Search over biaxial strain in the (001) plane for a target strain normal to the plane of GaP (zinc blende)

I wanted to know at which biaxial strain in the (001) plane the strain normal to the plane of GaP (zinc blende) reaches -0.66 %, within 0.10 %. I answered this with calculations using r2SCAN in VASP. Only the settings -1.6, -0.8, +0.8 and +1.6 % are open to calculation here.

My first run was at +1.6 %, and the result is -1.40 %. So far the value is too low. Since a crystal that is stretched in a plane usually gets thinner across it, I moved to -0.8 %, which gives 0.67 %.

Taking the last two runs and joining them by a straight line gives about +0.74 % for the target. Running +0.8 %, the closest available, gives -0.69 %. With this result the search is finished, after three runs in total.